For ZnCu (CsCl type), I want the thickness of a film with (110) faces that puts the mean nearest-neighbour distance at 2.5037 Å, within 0.0007 Å. The runs use PET-OMAD-S in UPET. I could only run the calculations at 6.3, 10.5, 14.7 and 18.8 Å.

Starting at 14.7 Å, I get 2.5074 Å. As the value is too high and one run leaves the direction open, my second run is at 10.5 Å, with 2.5033 Å. This falls within the tolerance, so I ended the search.